# Biaxial strain in the (110) plane as a control on the density of states near the Fermi level of TiCo2Ir (P4/mmm)

At which biaxial strain in the (110) plane does the density of states near the Fermi level of TiCo2Ir (P4/mmm) reach 1.11 states/eV per atom, within 0.01 states/eV per atom? We answer this with PBEsol calculations in Quantum ESPRESSO 7.5. Only the settings -1, -0.5, 0, +0.5 and +1 % are available for runs.

We start at -1 % and obtain 1.03 states/eV per atom.

The first result, taken at an end of the range, was too low. This leaves only one direction open. Running with 0 % gives 1.07 states/eV per atom.

Fitting a straight line to the last two results puts the target near +1.00 %. The run at +1 %, the nearest setting, gives 1.11 states/eV per atom.

This falls within the tolerance. The search is complete after three runs.